I looked for a crystal among 11 crystals of three elements with a mean nearest-neighbour distance of 2.74 Å within 0.03 Å, calculating one candidate at a time with SevenNet-l3i5+D3(BJ) in SevenNet 0.13.0.

Below is the mean atomic mass of each candidate, which is already known.

| candidate | mean atomic mass (u) |
|---|---|
| MgZnO2 (R-3m) | 30.42 |
| SrCd2P2 (P-3m1) | 74.88 |
| CdHg3Te4 (P-43m) | 153.07 |
| Li2BiF5 (I4/m) | 39.73 |
| RbIO3 (R3m) | 52.07 |
| Si3SnO8 (P3m1) | 27.58 |
| AlInP2 (R3m) | 50.94 |
| Mo3Se2S4 (P1) | 63.78 |
| ZrHfS4 (P-3m1) | 66.33 |
| ScAl5N6 (R3) | 21.99 |
| Zn3CdO4 (P3m1) | 46.57 |

Among crystals of three elements, a higher mean atomic mass has mostly gone with a larger mean nearest-neighbour distance in earlier results. That guided the choice here.

The search begins with Zn3CdO4, whose mean nearest-neighbour distance is 2.01 Å.

Too low. I moved to a higher mean atomic mass with CdHg3Te4 (153.07 u), which gives 2.83 Å.

Too high. I moved to a lower mean atomic mass with SrCd2P2 (74.88 u), which gives 2.72 Å.

This is the crystal in question. The search is finished after three runs.